**Matching a target minimum direct gap across crystals of three elements**

Among 10 crystals of three elements, we look for one with a minimum direct gap of 6.67 eV within 0.10 eV. HSE06 calculations in VASP handle one candidate after the other. All structures use geometries that PBE relaxed beforehand. Below, we list the mean atomic mass that is already known for each candidate.

| candidate | mean atomic mass (u) |
|---|---|
| Na3ScCl6 (P2_1/c) | 32.66 |
| Al2InN3 (P-3m1) | 35.13 |
| Al5As3P2 (R3m) | 42.16 |
| Ge2SiN4 (I-42d) | 32.77 |
| Cu5Br4Cl (I4/mmm) | 67.28 |
| MgZnSe2 (Cmmm) | 61.91 |
| Si3GeSn2 (P3m1) | 65.72 |
| HfGeO4 (P-42_1m) | 52.52 |
| Al4AsP3 (R3m) | 34.47 |
| ScAlO3 (Pnma) | 23.99 |

This trend holds for crystals of three elements in earlier results: as the mean atomic mass gets higher, the minimum direct gap mostly gets smaller. It guides which candidate comes next. We start with MgZnSe2, whose minimum direct gap comes out as 2.82 eV. That is too low, so the next candidate has a lower mean atomic mass: Na3ScCl6, at 32.66 u. It gives 5.68 eV. Since the value is too low, we move to a lower mean atomic mass and calculate ScAlO3 (23.99 u), which yields 6.65 eV. This is the crystal the search looks for, so the search stops.